One of 14 crystals of space group P4/mmm that contain platinum is to be identified whose Debye temperature comes to 394.13 K, within 7.00 K. The candidates are calculated in turn with PET-OMat-S in UPET 0.3.1. Values of the mean nearest-neighbour distance are available for every candidate from prior calculations. They are given in the table.

```
candidate	mean nearest-neighbour distance (Å)
Co9Ni2Pt	2.48
Al4CoNiPt2	2.60
TiAl2Pt	2.70
MnFePt6	2.76
FeCoNiPt	2.51
Al6CoNi4Pt	2.51
Ag2PtIr	2.74
Al5Ni4Pt	2.52
NiPt2Os	2.71
Fe5Cu4Pt	2.57
Al6PtRh4Ir	2.60
Al4CoPtRu2	2.56
Al2CuPt	2.63
MgPt2W	2.79
```

Among crystals of space group P4/mmm that contain platinum, a larger mean nearest-neighbour distance has mostly gone with a lower Debye temperature in earlier results, and the choice is made accordingly.

Starting with Al4CoNiPt2, one obtains 359.07 K.

This is too low, so a crystal with a smaller mean nearest-neighbour distance is taken next: Al4CoPtRu2, with a mean nearest-neighbour distance of 2.56 Å. It gives 461.22 K.

Too high a result calls for a larger mean nearest-neighbour distance. The candidate Fe5Cu4Pt, at 2.57 Å, gives 389.63 K.

This is the crystal that was looked for, and the search stops here.